Sought is the biaxial strain in the (010) plane at which Ni5Pd3Si8 (Pm) has a density of 6.505 g/cm³, within 0.005 g/cm³. Calculations with PBE in VASP 6.6.1 are used. Results can be obtained at -3, -1.5, 0, +1.5 and +3 % and at no intermediate or additional settings.

Starting at 0 %, the result is 6.514 g/cm³. It is known that stretching a crystal usually lowers its density. With the current value too high, +3 % was therefore chosen next, and 6.463 g/cm³ was obtained. Since the target falls between the values at 0 % and +3 %, a run at +1.5 % follows, yielding 6.489 g/cm³. No setting meets the target. The target of 6.505 g/cm³ lies between the results for the neighbouring settings 0 % and +1.5 %, but neither result is within the tolerance. The closest is 0 %, with 6.514 g/cm³. A straight-line interpolation between the two reaches the target at about +0.5 %.